Matching a required band gap within crystals that contain indium

Among 8 crystals that contain indium, a crystal with a band gap of 0.45 eV (tolerance 0.05 eV) is sought. Candidates are calculated one after the other with r2SCAN using the unnamed code. The volume per atom of each candidate is known from earlier calculations and is listed in the following table.

| candidate | volume per atom (Å³) |
|---|---|
| ZrIn (P4/nmm) | 23.199 |
| Ga2InAs3 (I-4m2) | 24.577 |
| In2O3 (Pbcn) | 12.341 |
| In2NiCu (C2/m) | 17.606 |
| Al2InB2N5 (R3m) | 9.555 |
| Lu3InN4 (I4/mmm) | 13.206 |
| In2TeS (Fmmm) | 30.171 |
| CuInS2 (P6_3/mmc) | 22.775 |

Among crystals that contain indium, those with a larger volume per atom have mostly been found to have a smaller band gap. The choice is guided accordingly. For In2O3, the first candidate, a band gap of 1.58 eV is calculated. Too high a value calls for a larger volume per atom, and Ga2InAs3, with 24.577 Å³, is calculated next, yielding 0.48 eV. The search is ended here, since this crystal is the one sought. It was found after two runs.